# Minimum direct gap of Zn5TeSe2S2 (R3m) as a function of biaxial strain in the (0001) plane

Target: a minimum direct gap of 0.395 eV for Zn5TeSe2S2 (R3m), within 0.007 eV. Setting varied: biaxial strain in the (0001) plane. Method: PBEsol in Quantum ESPRESSO. Values are available at -0.8, 0, +0.8 and +1.6 %. Other settings have no entries.

First run: at 0 %, 0.317 eV. This is too low. One run does not show which way to go, so a second run is made at +1.6 %. It gives 0.397 eV. The result is within the tolerance, so no further run is needed.